Here the target is a Debye temperature of 614.8 K, within 10.0 K. There are 12 crystals that contain carbon to choose from. We work through them one at a time with PET-OMat-S in UPET.

The table shows the volume per atom for every candidate, taken from earlier calculations.

\begin{tabular}{lr}
\hline
candidate & volume per atom (Å³) \\
\hline
Hf2Ta2NbCN4 (Cm) & 11.38 \\
Si8Ge3C5 (Cm) & 13.89 \\
Ti12Si4BC (P-62m) & 14.49 \\
TiNb2CN2 (P-6m2) & 10.93 \\
Sc2Fe3Ru3C2 (P-4m2) & 12.50 \\
HfNbSiC (P4/mmm) & 15.11 \\
Si9C (R3m) & 18.37 \\
Nb2VCN2 (Amm2) & 10.50 \\
AlW3C2 (P6\_3/mmc) & 12.51 \\
ZrTiVC2 (R3m) & 12.61 \\
ZrMoSiC (R3m) & 14.60 \\
TaV2CrC4 (C2/m) & 9.57 \\
\hline
\end{tabular}

For crystals that contain carbon, earlier results link volume per atom and Debye temperature. Where the volume per atom is larger, the Debye temperature is mostly lower. That steers the search.

1. First up is ZrMoSiC, with a result of 296.3 K.
2. That is too low. So we pick a crystal with a smaller volume per atom: TaV2CrC4, whose volume per atom is 9.57 Å³. It gives 690.3 K.
3. A straight line through the last two results puts the target at a volume per atom of about 10.53 Å³. Of the candidates left, Nb2VCN2 comes nearest, at 10.50 Å³, and it gave 793.8 K.
4. This goes the wrong way. Nb2VCN2 breaks the rule of thumb, which shows that the volume per atom alone does not decide. The search continues. A larger volume per atom should bring the value down. So we try Si8Ge3C5, at 13.89 Å³. The result is 653.3 K.
5. A larger volume per atom should bring the value down. So we try Ti12Si4BC, at 14.49 Å³. The result is 616.3 K.

The search ends here. This crystal is the one.